Searching crystals of the CsCl type for a specified longitudinal speed of sound

The aim is to identify, among 11 crystals of the CsCl type, a crystal whose longitudinal speed of sound is 3.33 km/s within 0.20 km/s. Candidates are calculated sequentially with PBEsol, using VASP. The candidates and their known mean atomic mass are listed below.

\begin{tabular}{lr}
\hline
candidate & mean atomic mass (u) \\
\hline
BeNi & 33.85 \\
MnFe & 55.39 \\
MgAg & 66.09 \\
CsH & 66.96 \\
GaCo & 64.33 \\
VCr & 51.47 \\
ZrV & 71.08 \\
CoSn & 88.82 \\
InNi & 86.76 \\
LaCu & 101.23 \\
RbI & 106.18 \\
\hline
\end{tabular}

The selection relies on a trend seen in earlier results for crystals of the CsCl type: a higher mean atomic mass mostly accompanies a lower longitudinal speed of sound.

Starting with MnFe, the calculated longitudinal speed of sound is 6.87 km/s.

The result is too high. The next candidate therefore has a higher mean atomic mass: LaCu, at 101.23 u, which gives 3.39 km/s.

The result agrees with the target of 3.33 km/s within the tolerance, and this crystal is therefore the one that was sought.